# TaWMoP3 (Amm2): setting the lattice parameter a with the share of P replaced by As

The question here is at which share of P replaced by As the lattice parameter a of TaWMoP3 (Amm2) reaches 3.3222 Å, within 0.0060 Å. We answer it with SevenNet-l3i5 calculations in SevenNet 0.13.0. The available settings are limited to 0, 33.3, 66.7, 83.3 and 100 %.

Our first try is at 66.7 %, which gives 3.3823 Å. Too high so far. To see which way the value moves, we make a second run at 0 %, which gives 3.2789 Å. Drawing a straight line through the last two results, we expect the target near 28 %. We take the closest available setting, 33.3 %, and get 3.3205 Å. The result falls within the tolerance, so the search is finished after three runs.